Calculations with HSE06@PBE in GPAW, done one candidate at a time, are used to find which of 13 crystals of three elements has a minimum direct gap of 3.239 eV within 0.100 eV. The crystal structures had been relaxed with PBEsol before these calculations.

Below, the candidates appear with their mean atomic mass, which is known in advance.

```
candidate         mean atomic mass (u)
Li7BiO6 (R3)                     25.25
LiNbS3 (C2/m)                    39.21
Rb2PtF6 (Fm-3m)                  53.33
Ga3AsP2 (I-4m2)                  57.67
Ga2AsP (C2/m)                    61.34
MgSiSb2 (I-42d)                  73.98
Zr3Sn3N8 (Imm2)                  52.99
Mg2Sn3O8 (C2/m)                  40.98
ZrHf3Se8 (Pmm2)                 104.87
LiMgN (P4_2/mmc)                 15.08
Al5GaAs6 (P31m)                  54.51
Mg3ZnS4 (Cmmm)                   33.32
Zn3BeO4 (P3m1)                   33.64
```

Earlier results for crystals of three elements show that those with a higher mean atomic mass mostly have a smaller minimum direct gap. This guides the choice among the candidates.

Starting with ZrHf3Se8 gives 1.094 eV. Since the result falls short of the target, Ga2AsP follows, its mean atomic mass being lower at 61.34 u. The result is 1.319 eV. The value is below the target. A candidate with a lower mean atomic mass, Li7BiO6 at 25.25 u, gives 3.835 eV. Linear estimate: a mean atomic mass near 33.80 u. The closest remaining candidate is Zn3BeO4, at 33.64 u, with a result of 3.147 eV. This is the crystal the search was looking for, found after four runs.